A search among crystals of space group R32 for a given formation energy

Which of 10 crystals of space group R32 has a formation energy of −0.948 eV/atom, to within 0.070 eV/atom? To answer this, candidates are calculated one after another with PBE, using VASP. The candidates and their mean nearest-neighbour distances, as known from earlier calculations, are summarised below.

| candidate | mean nearest-neighbour distance (Å) |
|---|---|
| TiAl2PbO6 | 1.9261 |
| AlIn3O6 | 2.0327 |
| BaTiAl2O6 | 1.9325 |
| Ti3S2 | 2.4153 |
| LaGa2BiO6 | 2.0816 |
| RbZn2BO3F2 | 1.8024 |
| KBe2BO3F2 | 1.6118 |
| Al3GaO6 | 1.8830 |
| Ag5Bi | 2.9776 |
| Li2NbBiO6 | 1.9762 |

For crystals of space group R32, a larger mean nearest-neighbour distance has mostly been accompanied by a higher formation energy in earlier results. This relation is used to direct the search. The search started from BaTiAl2O6, for which the calculated formation energy is −2.693 eV/atom. The last result is too low, so a crystal with a larger mean nearest-neighbour distance was taken next: Ti3S2, with a mean nearest-neighbour distance of 2.4153 Å. It gave −0.947 eV/atom. As this agrees with the target of −0.948 eV/atom, the crystal in question is the one sought, found after two runs.